The question for AlAg (WC type) is at which biaxial strain in the (0001) plane its mean nearest-neighbour distance reaches 2.782 Å, within 0.001 Å. We answer it with PBEsol calculations in VASP 6.6.1. Runs exist for -2, -1, 0, +1 and +2 % and for no other settings, so the question has to be answered on this grid.

Our first run is at -1 %. It gives 2.770 Å. That is too low, and a single run does not show which way to move, so a second run follows at +1 %. It gives 2.760 Å.

That step went in the wrong direction. A run on the other side, at -2 %, yields 2.782 Å. This is within the tolerance of the target, so the search ends here.